A target volume per atom among crystals of four elements

Which of 15 crystals of four elements has a volume per atom of 12.43 Å³, within 0.30 Å³? We calculated the volume per atom for one candidate at a time with PBE+U in VASP 6.6.1. For all candidates the mean atomic mass is already available:

| candidate | structure | mean atomic mass (u) |
|---|---|---|
| Li4TiV3O8 | P-1 | 22.28 |
| NaMnGe2O6 | C2/c | 31.92 |
| Li3Ti4Cr2O13 | C2/m | 23.83 |
| GdFe2BC | Cmcm | 58.35 |
| La5NiRe3O16 | P-1 | 62.71 |
| ZnCoNiF6 | P4_2nm | 33.00 |
| Sr2CrGaO5 | Ima2 | 41.88 |
| RbGdZnF6 | P2_1/m | 46.90 |
| Ca7NiPt2O12 | R32 | 41.88 |
| K2CoNiO3 | C2/c | 34.83 |
| KMn4O5F | P-4m2 | 32.53 |
| NbCrSbO6 | P321 | 40.30 |
| Li3Mn4NiO8 | C2/m | 26.70 |
| Ba4MnAuO6 | Cmcm | 74.77 |
| MnFeSbO6 | P4_2nm | 36.50 |

For crystals of four elements, earlier results show that a higher mean atomic mass mostly goes with a larger volume per atom. The choice of candidate follows this.

For Ba4MnAuO6, the first candidate, the volume per atom is 18.91 Å³. That is too high, so next is a crystal with a lower mean atomic mass: MnFeSbO6, at 36.50 u. It gives 10.90 Å³. Too low. A higher mean atomic mass should help, so RbGdZnF6 (46.90 u) comes next, giving 16.43 Å³. From the last two runs, a linear estimate points to a mean atomic mass of about 39.38 u. NbCrSbO6, with 40.30 u, is closest among the rest and yields 12.41 Å³. So this is the one, and the search is complete after four runs.